We calculate the Young's modulus of 11 crystals of space group P-6m2 one by one with MACE-MPA-0 in MACE 0.3.16 until one reaches 183.5 GPa within 10.0 GPa. The candidates and their volumes per atom, known from earlier calculations, appear in the table.

```
candidate  volume per atom (Å³)
MnCo3                     10.72
Ti4GaSn                   17.26
InCu6Sn                   14.43
Zr4ZnPbC2                 17.84
NiRu5                     13.48
Na6GeSe                   27.14
TaMnFe4                   12.52
Hf4BiAsP2                 20.09
Ta6AlSiC4                 12.93
Y2Te2S                    34.84
Zn3Au                     15.86
```

The search relies on earlier results for crystals of space group P-6m2, in which a larger volume per atom mostly comes with a lower Young's modulus.

The search begins with NiRu5. Its Young's modulus is 436.2 GPa. The last value lies above the target, so the next candidate needs a larger volume per atom. We choose Na6GeSe (27.14 Å³), which gives 17.0 GPa. The linear estimate through the last two points is a volume per atom of 21.71 Å³. The nearest candidate still open is Hf4BiAsP2, with 20.09 Å³. The result is 183.1 GPa. This is the crystal in question, and the search ends after three runs.